This search looks for the share of Si replaced by In that brings the lattice parameter a of Ni3PdSi4 (Pm) to 5.3061 Å, within 0.0100 Å, using MACE-MPA-0 in MACE. The settings open to us are limited to 0, 6.25, 12.5 and 25 %.

First run at 6.25 % gives 5.3661 Å. The result lies above the target, so a second run at 0 % is needed to find the direction. It gives 5.3017 Å. The search ends with this run, as the result lies within the tolerance.